Finding the strain along [010] under uniaxial stress at which ReW3 (Immm) reached a chosen transverse strain

The question was at which strain along [010] under uniaxial stress ReW3 (Immm) would have a transverse strain of 0.516 %, to within 0.050 %. Calculations with PBEsol in SIESTA 5.4.2 were used to answer it. We were able to run the calculations at -1.6, -0.8, +0.8 and +1.6 % and at no other settings.

At -0.8 %, the first calculation gave 0.250 %. At this point the value was too low. From physics, a crystal that is stretched in one direction usually shrinks across it. Following this, -1.6 % was run next and gave 0.501 %. The run at -1.6 % gave 0.501 %, which met the target of 0.516 %. In total, two runs were needed.